**Adjusting the mean nearest-neighbour distance of ZnGeP2 (I-42d) by varying the biaxial strain in the (110) plane**

Target: a mean nearest-neighbour distance of 2.319 Å for ZnGeP2 (I-42d), within 0.001 Å, reached by adjusting the biaxial strain in the (110) plane. Method: HSE06, in VASP 6.6.1. The possible settings for a run are limited to -1.5, -1, -0.5 and 0 %, so the answer has to be found among these values.

A first calculation at 0 % returns 2.342 Å.

The present result is too high, and stretching a crystal usually moves its atoms apart. This points to -1 % as the next setting. There the value comes out at 2.327 Å.

Assuming a straight-line dependence through the last two runs, the target would be met at about -1.53 %. At -1.5 %, the nearest available setting, the result is 2.319 Å.

The deviation from the target is now within the tolerance. The search therefore ends after three runs.